To find a band gap of 1.37 eV, within 0.03 eV, among 8 crystals of space group P6_3mc, I ran WC calculations in Quantum ESPRESSO for one candidate after another. For guidance, the table gives the known mean atomic mass of every candidate.

```json
[
  {"candidate": "YAlCO", "mean atomic mass (u)": 36.0},
  {"candidate": "ZrSiC2", "mean atomic mass (u)": 35.8},
  {"candidate": "CuCSN", "mean atomic mass (u)": 30.4},
  {"candidate": "HfSiC2", "mean atomic mass (u)": 57.6},
  {"candidate": "YGaCO", "mean atomic mass (u)": 46.7},
  {"candidate": "ScAuGe", "mean atomic mass (u)": 104.9},
  {"candidate": "YScCO", "mean atomic mass (u)": 40.5},
  {"candidate": "YInCO", "mean atomic mass (u)": 57.9}
]
```

Among crystals of space group P6_3mc, a higher mean atomic mass has generally gone together with a smaller band gap in earlier results. The selection here is guided accordingly.

For the first candidate, HfSiC2, the band gap comes out as 0.97 eV. The value is too low. Moving to a lower mean atomic mass, the next candidate was YScCO, with 40.5 u, and it gave 1.24 eV. A linear estimate from the last two results points to a mean atomic mass near 32.3 u. The closest remaining candidate is CuCSN, at 30.4 u, which gives 1.85 eV. A linear estimate from the last two points places the target near a mean atomic mass of 38.3 u. The closest remaining candidate is YAlCO, at 36.0 u, which yielded 1.35 eV. That matches the target of 1.37 eV, so this crystal is the one looked for.